Matching a required minimum direct gap within crystals of space group C2/m

Goal: among 16 crystals of space group C2/m, find one with a minimum direct gap of 2.66 eV within 0.20 eV. The minimum direct gap is computed with r2SCAN in VASP for one candidate after another.

Earlier calculations give the mean nearest-neighbour distance for each candidate, as follows.

```
candidate   mean nearest-neighbour distance (Å)
Sc2Ti2O7                                 1.8762
Mg3SiGe2N6                               2.0131
ScGa2In3N6                               2.1959
LiN3                                     1.4245
Mg4Te2SeS                                2.7578
MgH4Cl2O2                                1.3643
Cd2Pb3Se5                                2.8628
Zn2GeSnO6                                1.9131
V2ZnO6                                   1.7458
ZrPt2SnS8                                2.4350
ZnGe2O3                                  1.9934
LuCN                                     1.6851
Zr2HfSiO8                                1.9136
Al2O3                                    1.7854
Y2Ge2O7                                  1.8407
Cs2GeSe3                                 2.7664
```

Earlier results for crystals of space group C2/m show that those with a larger mean nearest-neighbour distance mostly have a smaller minimum direct gap. This relation guides the choice among the candidates.

First run: Cd2Pb3Se5, giving 1.47 eV.

Below the target, so next comes ZrPt2SnS8, whose mean nearest-neighbour distance is smaller at 2.4350 Å. It gives 1.10 eV.

The rule of thumb fails for ZrPt2SnS8, whose result is further from the target. I note that mean nearest-neighbour distance is not decisive and go on. Since the result is below the target, I picked a crystal with a smaller mean nearest-neighbour distance: ZnGe2O3, at 1.9934 Å. It gives 2.54 eV.

That is within tolerance of the target, so this is the crystal the search was for.